For K2Te (antifluorite), the aim is an in-plane stress of −0.248 GPa, within 0.050 GPa, and the quantity to be varied is the biaxial strain in the (001) plane. The calculations were carried out at the PBEsol level in GPAW. Calculations are, however, available only at -2, -1, +1 and +2 %, so the answer must be drawn from these settings alone.

The first run, at −2 %, gives −0.543 GPa.

Because more stretching needs more tensile stress, a value that is too low indicates which side of the range to explore. The next run, at +1 %, yields 0.262 GPa.

A linear estimate from the last two points places the target near −0.9 %, so the next run is at −1 %, the closest setting available. It gives −0.268 GPa.

The result lies within the tolerance, so no further runs are needed.